**Finding the biaxial strain in the (0001) plane that gives Al6P5N (P31m) a chosen maximum zone-centre phonon frequency without LO shift**

This page records a search for the biaxial strain in the (0001) plane at which the maximum zone-centre phonon frequency without LO shift of Al6P5N (P31m) comes to 588 cm⁻¹, with a tolerance of 1 cm⁻¹. All runs use PBEsol in VASP. The set of possible runs is fixed: -1.2, 0, +1.2 and +2.4 %.

The first run, at 0 %, gives 603 cm⁻¹. The value is too high, but one run alone does not tell us which way to move. A second run at -1.2 % gives 612 cm⁻¹. On a straight line through the two most recent points, the target would be met at about +2.0 %. The closest available setting, +2.4 %, gives 588 cm⁻¹. That is within the tolerance, and the search is complete.

For reference, all runs are set out here in chronological order.

| strain (%) | max. phonon at Γ, no LO shift (cm⁻¹) |
|---|---|
| 0 | 603 |
| -1.2 | 612 |
| 2.4 | 588 |